**Search for a prescribed volume per atom among crystals of two elements**

Among 11 crystals of two elements, we seek one with a volume per atom of 13.4 Å³ ± 0.5 Å³, computing candidates in turn with LDA using VASP 6.6.1. Already known for all candidates is the mean atomic mass, shown below.

```json
[
  {"candidate": "MoSi2", "structure": "P6_222", "mean atomic mass (u)": 50.7},
  {"candidate": "CuF", "structure": "P6_3/mmc", "mean atomic mass (u)": 41.3},
  {"candidate": "Hf3N2", "structure": "R-3m", "mean atomic mass (u)": 112.7},
  {"candidate": "Zr3S2", "structure": "R32", "mean atomic mass (u)": 67.6},
  {"candidate": "LaH3", "structure": "Fm-3m", "mean atomic mass (u)": 35.5},
  {"candidate": "ScCu", "structure": "CsCl type", "mean atomic mass (u)": 54.3},
  {"candidate": "MgRh", "structure": "CsCl type", "mean atomic mass (u)": 63.6},
  {"candidate": "Ti3Sn", "structure": "P6_3/mmc", "mean atomic mass (u)": 65.6},
  {"candidate": "Lu3Cd", "structure": "Cu3Au type", "mean atomic mass (u)": 159.3},
  {"candidate": "PbSe", "structure": "zinc blende", "mean atomic mass (u)": 143.1},
  {"candidate": "LaP", "structure": "CsCl type", "mean atomic mass (u)": 84.9}
]
```

Earlier results show that crystals of two elements with a higher mean atomic mass mostly have a larger volume per atom. The selection follows this trend. We start with Lu3Cd, whose volume per atom comes out as 23.9 Å³. The result exceeds the target. Next is LaP, with a lower mean atomic mass of 84.9 u, which yields 17.1 Å³. Joining the last two results by a straight line gives a mean atomic mass of about 44.4 u for the target. CuF, with 41.3 u, is nearest and gives 12.5 Å³. A straight line through the last two results puts the target at a mean atomic mass of about 49.8 u. Of the remaining candidates, MoSi2 (50.7 u) comes nearest and gives 13.1 Å³. This crystal is the one sought, and the search ends.